This memo describes a search for the share of Zr replaced by Ta at which ZrC (rock salt) has a Debye temperature of 622 K, with a tolerance of 4 K. The calculations use PBEsol in the unnamed plane-wave code. Calculations are available only at the following settings: 0, 25, 50 and 75 %.

The search begins at 25 %, which gives 676 K. Since the result exceeds the target and the direction is not yet known, a further run is made at 50 %, giving 646 K. The linear estimate based on the last two runs is approximately 70 %. The closest setting that can be used is 75 %, and it yields 624 K. This meets the tolerance, and the search is complete after three runs.